The aim is the biaxial strain in the (001) plane at which the volume per atom of InP (zinc blende) comes to 25.62 Å³, within 0.03 Å³. The runs use PBEsol in VASP 6.6.1. The accessible settings are limited to -1, 0, +1 and +2 %.

At 0 %, the first run yields 25.40 Å³. So far the result is too low. Because stretching a crystal usually gives it more volume, the search moves to +1 %. The result there is 25.62 Å³. The result lies close enough to 25.62 Å³, within the tolerance, and the search is complete.